At which thickness of a film with (110) faces does the minimum direct gap of InP (zinc blende) come to 2.014 eV, to within 0.060 eV? This question is addressed through GLLB-SC calculations carried out in GPAW. Prior to these calculations, the crystal structures had been relaxed with PBEsol. Only the settings 4.2, 8.3, 12.5 and 16.6 Å are open to calculation in the present work.

The initial run was made at 8.3 Å and produced 2.419 eV.

The result lies above the target. Since one run alone does not indicate the direction of change, a further calculation was performed at 12.5 Å. It gave 2.141 eV.

The direction of the last step was correct, but its size was not sufficient. Proceeding further to 16.6 Å gave 1.987 eV.

The search is therefore complete, having required three runs in total.